Using PBEsol in VASP, we search for the pressure at which the minimum direct gap of CdTe (zinc blende) equals 1.063 eV, give or take 0.020 eV. Since calculations could be done at 0, 2, 4 and 8 GPa only, the question must be answered among these values.

We begin at 0 GPa and obtain 0.645 eV. Too low at the outermost setting: the remaining candidates all lie on one side. Moving to 4 GPa, we obtain 0.885 eV.

A straight line through the last two runs reaches the target at about 7.0 GPa. The nearest available setting is 8 GPa, which gives 1.066 eV. We have thus reached 1.063 eV within the tolerance, and the search finishes here.

The complete sequence of runs is set out in the following table.

| pressure (GPa) | minimum direct gap (eV) |
|---|---|
| 0 | 0.645 |
| 4 | 0.885 |
| 8 | 1.066 |